# Matching a required mean nearest-neighbour distance within a set of crystals of space group Pm

The aim is to identify, among 15 crystals of space group Pm, a crystal whose mean nearest-neighbour distance is 2.56 Å to within 0.03 Å. Candidates are calculated one after another with PBEsol using VASP.

For every candidate, the mean atomic mass is available in advance, as shown here.

```
candidate	mean atomic mass (u)
Nb3Pt4WSi4	112.93
Si4Ge3C	42.78
Al2Ga2SbP3	51.01
Al2Ga2AsN3	38.79
Zr2HfTiSi4	65.14
Mg2In2HgBi	114.64
Ge3Sn3N8	49.01
Al2Ga2Sb3P	73.71
Al7Ga2InSb6As4	73.67
Al3Ga3As5N	56.56
Ge2Sn2SeS3	69.73
LiCuBrCl	46.46
Al5InAs6	58.27
TiNi2PdGe4	70.27
VNiSiGe	52.59
```

Among crystals of space group Pm, a higher mean atomic mass has mostly gone with a larger mean nearest-neighbour distance in earlier results, and the search uses this as a guide. The first candidate is VNiSiGe, with a mean nearest-neighbour distance of 2.35 Å. This result is too low. A crystal with a higher mean atomic mass is therefore next. This is TiNi2PdGe4, with a mean atomic mass of 70.27 u. It gives 2.43 Å. Since the result is below target, Al7Ga2InSb6As4 is chosen for its higher mean atomic mass of 73.67 u. It gives 2.56 Å. This crystal is the one that was sought, and the search ends here.